Which biaxial strain in the (010) plane gives NbW2MoSi8 (P2/m) a volume per atom of 13.71 Å³, to within 0.02 Å³? LDA runs in VASP 6.6.1 settle this. Runs are possible only at the following settings: 0, +0.75, +1.5 and +2.25 %.

First run: 0 %, giving 13.46 Å³. So far the value is too low, and stretching a crystal usually gives it more volume. Hence the next run uses +1.5 %. Result: 13.71 Å³. This matches the target of 13.71 Å³ within the tolerance, so the search ends after two runs.